## Search over share of Sc replaced by Zr for the target density of ScRuP (P-62m)

The question is which share of Sc replaced by Zr gives ScRuP (P-62m) a density of 7.334 g/cm³, within 0.080 g/cm³. It was answered by calculations with LDA in SIESTA. Bear in mind that we can only look at 0, 33.3, 66.7 and 100 %, since those are the settings for which runs can be done here.

The first run, at 66.7 %, gives 7.854 g/cm³. The result lies above the target. To learn which way to move, a second run was made at 0 %, and it gives 6.826 g/cm³.

A straight-line estimate through the last two runs lands at about 33 %. Since 33.3 % is the nearest available setting, that was run next, giving 7.341 g/cm³. That meets the target within the tolerance, which ends the search after three runs.